The question here is which of 8 films with (11-20) faces that contain silicon has an electron affinity of 3.9 eV, within 0.1 eV. The electron affinity is calculated with r2SCAN in GPAW 26.7.0, one candidate at a time. Earlier calculations give the band gap for every candidate, as shown in the following table.

\begin{tabular}{lrrr}
\hline
candidate & crystal structure & film & band gap (eV) \\
\hline
Si3GeSn2(11-20) & P3m1 & 4.1 Å, H-capped & 2.18 \\
Si2Ge3Sn(11-20) & P3m1 & 8.1 Å, H-capped & 1.41 \\
MgSiN2(11-20) & R-3m & 7.1 Å & 1.79 \\
Si(11-20) & R-3 & 11.7 Å, H-capped & 0.81 \\
Si3Ge2C(11-20) & P3m1 & 3.6 Å & 0.79 \\
Si2Ge2SnC(11-20) & P3m1 & 7.6 Å & 0.16 \\
ZrSiC2(11-20) & R3m & 6.6 Å & 0.92 \\
SiGeSn2(11-20) & P3m1 & 8.4 Å, H-capped & 1.17 \\
\hline
\end{tabular}

We rely on a trend seen in earlier results for films with (11-20) faces that contain silicon. Those with a larger band gap mostly have a smaller electron affinity.

1. For the first candidate, Si3Ge2C(11-20), the electron affinity comes out as 4.4 eV.
2. The result lies above the target, so the search moves to a larger band gap. SiGeSn2(11-20), at 1.17 eV, gives 3.5 eV.
3. The last two results, joined by a straight line, suggest a band gap of about 1.00 eV. Among those left, ZrSiC2(11-20) (0.92 eV) is closest. The result is 2.7 eV.
4. With ZrSiC2(11-20) the value moved the wrong way, despite its band gap. Other factors matter too, and the search goes on. Since the value falls short of the target, Si(11-20) was taken next because of its smaller band gap of 0.81 eV. The result is 3.8 eV.

This crystal meets the target of 3.9 eV, and the search stops after four runs.